**Screening crystals of three elements for density**

Among 13 crystals of three elements, the one sought has a density of 10.4 g/cm³, allowing 0.2 g/cm³. Its density is obtained candidate by candidate with PBE in VASP 6.6.1. The mean atomic mass of each candidate is already known:

| candidate | structure | mean atomic mass (u) |
|---|---|---|
| Zr3Hf2Se10 | R-3m | 94.69 |
| Ba2MgS3 | P-6 | 65.86 |
| BaFe2S4 | I4/m | 53.89 |
| Zn3TeSe2 | Imm2 | 80.28 |
| In4As3N | P-43m | 87.26 |
| LuCo4Ni | P-6m2 | 78.23 |
| Cr2CuO4 | I4_1/amd | 33.08 |
| Fe2CoPd | R3m | 69.26 |
| Mg2As2O7 | C2/m | 28.22 |
| Al4CoCu | P4/mmm | 38.40 |
| HfNbO4 | P2_1/m | 55.90 |
| IrMoSi | half-Heusler | 105.42 |
| Ti2CN | Imm2 | 30.44 |

In earlier results for crystals of three elements, crystals whose mean atomic mass is higher mostly had a higher density. The search follows this rule within the family. A first calculation, for Zr3Hf2Se10, yields 7.0 g/cm³. With the result too low, IrMoSi is chosen for its higher mean atomic mass of 105.42 u. It returns 10.5 g/cm³. That value meets the target of 10.4 g/cm³, so this crystal is the one looked for.